The candidates are 16 crystals of four elements, and the target is an elastic constant C44 of 92 GPa, within 4 GPa. Calculations with PET-OMat-S in UPET treat them one at a time. Earlier calculations give the mean nearest-neighbour distance of each candidate, listed in the table below.

```
candidate    structure  mean nearest-neighbour distance (Å)
LiCdAuSn         F-43m                                2.958
Nb4Co4SiGe3      P-43m                                2.460
AlCoCuIr         F-43m                                2.542
CoPdSi2Ge2        R-3m                                2.399
CdSnPbS3          P3m1                                2.855
Ba2TiNbO6       P4/mmm                                2.201
V2CrWN2           P4mm                                2.030
AlIn7Sb5As3       P3m1                                2.738
Zn5TeSe2S2       I-4m2                                2.454
LuScAl2O6        P-3m1                                1.934
YCd4BiO4        P4/mmm                                2.358
MnGa2Pt4Re        R-3m                                2.642
TiCoRu3Si10        R3m                                2.412
Al3FeNi3Ag        P4mm                                2.490
Sc2AlFeO6          R-3                                1.967
Ba2NaLiSb2       P-62m                                3.293
```

Within crystals of four elements, those with a larger mean nearest-neighbour distance have mostly shown a lower elastic constant C44 in earlier results, and the selection follows this rule.

MnGa2Pt4Re comes first and gives 9 GPa. This is too low, so a crystal with a smaller mean nearest-neighbour distance is next: LuScAl2O6, with 1.934 Å. It gives 133 GPa. From a linear estimate, the target should correspond to a mean nearest-neighbour distance of about 2.168 Å. Next is Ba2TiNbO6, whose mean nearest-neighbour distance of 2.201 Å is nearest to that, giving 94 GPa. With this result the crystal sought is found, and no further candidates are examined.